For Li6Br3N (Fm-3m), I look for the pressure that brings the lattice parameter a to 8.194 Å, with a tolerance of 0.040 Å. Each run is a PBEsol calculation in Quantum ESPRESSO 7.5. For this question, I am limited to 0, 4, 8, 12 and 16 GPa.

A run at 0 GPa comes first, and it yields 8.880 Å. My result is too high at this point. Since pressure usually shortens the lattice parameters, the next setting should be 8 GPa. It gives 8.334 Å.

The direction was right and the step too small. At 12 GPa, further on, the value is 8.168 Å. This is within the tolerance, so the search ends here.